This page records a search for the biaxial strain in the (001) plane that brings the density of MgZnO2 (Cmmm) to 3.901 g/cm³ (tolerance 0.006 g/cm³), using PBE+D3 as implemented in SIESTA. Only the following settings can be computed: -1.6, -0.8, 0, +0.8 and +1.6 %.

The first run, at -0.8 %, gives 3.995 g/cm³. So far the value is too high. It is known that stretching a crystal usually lowers its density. The search therefore continues with 0 %, and the result is 3.967 g/cm³. The last two runs, joined by a straight line, point to approximately +1.89 %. At +1.6 %, the closest available setting, the value is 3.902 g/cm³. This agrees with the target of 3.901 g/cm³ within the tolerance, and the search ends after three runs.